# Screening nitrogen-doped crystals for gap between filled and empty levels

The task is to find a crystal with a gap between filled and empty levels of 0.88 eV, within 0.03 eV, among 10 nitrogen-doped crystals. The gap between filled and empty levels of each candidate is computed separately with PBEsol in VASP 6.6.1.

From earlier calculations, the candidates have the following change in volume per atom:

```
candidate	crystal structure	defect	change in volume (%)
HfO2	P4_2/mnm	N-doped, cell of 24 atoms	0.84
Ca3SiO5	R3m	N-doped, cell of 27 atoms	0.53
Cu2O	P4_2/nnm	N-doped, +0.8% biaxial strain in the (001) plane, cell of 24 atoms	-0.43
BiSbO4	Cmmm	N-doped, cell of 24 atoms	-0.52
SnSiO4	Cmmm	N-doped, +0.8% biaxial strain in the (001) plane, cell of 24 atoms	0.44
BaSrTi2O6	Amm2	N-doped, cell of 30 atoms	1.01
SiO2	C2	N-doped, cell of 24 atoms	1.32
Al2O3	C2/m	N-doped, cell of 30 atoms	0.91
TiSi3O8	Immm	N-doped, cell of 36 atoms	0.69
ScZnGaO4	R3m	N-doped, cell of 28 atoms	0.51
```

Earlier results for nitrogen-doped crystals show that those with a larger change in volume per atom mostly have a larger gap between filled and empty levels. This guides the choice of the next candidate. The first run concerns N-doped TiSi3O8 and gives 0.66 eV. This is too low, so a crystal with a larger change in volume per atom is tried next: N-doped BaSrTi2O6, whose change in volume per atom is 1.01 %. It gives 0.40 eV. The rule of thumb fails for N-doped BaSrTi2O6: its result is further from the target. The change in volume per atom does not account for everything, so the search goes on. Next comes N-doped SiO2, chosen for its larger change in volume per atom of 1.32 % because the last result was too low, and it yields 0.86 eV. The result meets the target of 0.88 eV, so this is the crystal that was looked for.